The task is to find, among 10 crystals that contain gallium, one with an elastic constant C44 of 30.4 GPa, give or take 2.0 GPa. Candidates are calculated one by one with MACE-MPA-0 in MACE.

The mean nearest-neighbour distance of every candidate is known from earlier calculations and is listed here.

| candidate | mean nearest-neighbour distance (Å) |
|---|---|
| Ga3AsP2 (P3m1) | 2.397 |
| YGaIn2O6 (P-6m2) | 2.106 |
| Lu3GaO6 (R3) | 2.092 |
| GaCoNiCu (F-43m) | 2.483 |
| GaInSe3 (R32) | 2.629 |
| AlGa3In4N8 (P3m1) | 2.033 |
| AlGaBi2 (P3m1) | 2.773 |
| Al3GaS6 (R3) | 2.394 |
| AlGa2Bi3 (I-4m2) | 2.769 |
| Ga3AsPN (P3m1) | 2.206 |

The choice is guided by what earlier results show for crystals that contain gallium: those with a larger mean nearest-neighbour distance mostly have a lower elastic constant C44. For GaInSe3, the first crystal calculated, the elastic constant C44 is 4.2 GPa. The result falls short, pointing to a crystal with a smaller mean nearest-neighbour distance. We take Al3GaS6, at 2.394 Å, and obtain 31.4 GPa. This is the crystal being sought, so the search ends here.